Among 10 crystals that contain nickel, one with a volume per atom within 0.40 Å³ of 14.15 Å³ is sought. Calculations are performed with PBEsol in SIESTA 5.4.2 for a single candidate at a time.

Known values of the mean atomic mass are listed for each candidate in the table below.

```
candidate      structure  mean atomic mass (u)
NaNiSe2             C2/c                  59.9
InNi2BiO6             R3                  53.7
CoNiPd2Si2Sn2         Pm                  78.0
Sr3Zr3Co2Ni2          Cm                  77.2
InNi3AgBi           P3m1                 101.3
ZrNi           CsCl type                  75.0
BeNi           CsCl type                  33.9
Ni3Mo               Pmmn                  68.0
NiCu3               Cmmm                  62.3
NiRuMo              C2/m                  85.2
```

Since earlier results for crystals that contain nickel show a larger volume per atom mostly where the mean atomic mass is higher, the candidates are chosen with this in view.

The first candidate is NiCu3, with a calculated volume per atom of 10.96 Å³. This is too low, so a crystal with a higher mean atomic mass is taken next. The choice is ZrNi, with a mean atomic mass of 75.0 u, and it gives 15.66 Å³. According to a linear estimate based on the last two results, the target corresponds to a mean atomic mass of about 70.9 u. Ni3Mo, at 68.0 u, is the closest candidate remaining and gives 11.44 Å³. No untried candidate has a mean atomic mass between 68.0 u and 75.0 u, which is the range indicated by the results so far and by the rule guiding the search. The search is therefore closed after three runs. The closest result was 15.66 Å³, for ZrNi.